Calculations with PBE in the unnamed plane-wave code are used to answer one question: at which biaxial strain in the (001) plane does Ni2Pt2Si3Ge (P4mm) reach a density of 9.83 g/cm³, within 0.02 g/cm³? The choice is restricted. Runs are possible at -2, -1, 0, +1 and +2 %, and not at values in between.

At 0 %, the starting point, the value comes out as 9.96 g/cm³.

Here the result is too high. Since stretching a crystal usually lowers its density, we can tell where to look rather than guess. The next run uses +1 %, and it yields 9.83 g/cm³.

This meets the target of 9.83 g/cm³ within the tolerance. The search took two runs.